# The biaxial strain in the (001) plane needed for a given strain normal to the plane of Cu2GePbS4 (I-4)

Here I looked for the biaxial strain in the (001) plane that gives Cu2GePbS4 (I-4) a strain normal to the plane of 3.5 %, allowing a deviation of 0.4 %. All runs used PET-MAD-S 1.6 in UPET 0.3.1. One thing to be aware of is that the setting cannot be varied freely. Runs are possible at -2.4, -1.2, +1.2 and +2.4 % and at no other values.

The first run, at +2.4 %, gives −3.6 %. The current result is too low, and a crystal that is stretched in a plane usually gets thinner across it. Putting those two together, the next setting to try was +1.2 %. It gave −1.8 %.

The last two points, joined by a straight line, hit the target at about −2.3 %. The nearest setting to that is −2.4 %, which comes out at 3.4 %. Since this is within the tolerance, the search is finished, with three runs in total.